Find the share of Ge replaced by Si at which GeSn (I-4m2) has a formation energy of 0.1269 eV/atom, within 0.0040 eV/atom. The runs use PBEsol in GPAW. Runs are possible only at 0, 33.3, 66.7 and 100 %.

We begin at 0 % and obtain 0.0612 eV/atom. Since the first run sat at the end of the range and came out too low, the search can move in one direction only. Step: 66.7 %, giving 0.1296 eV/atom. The run at 66.7 % gives 0.1296 eV/atom, close enough to 0.1269 eV/atom. That ends the search after two runs. Between the runs, an interpolation puts exactly 0.1269 eV/atom at about 64.1 %.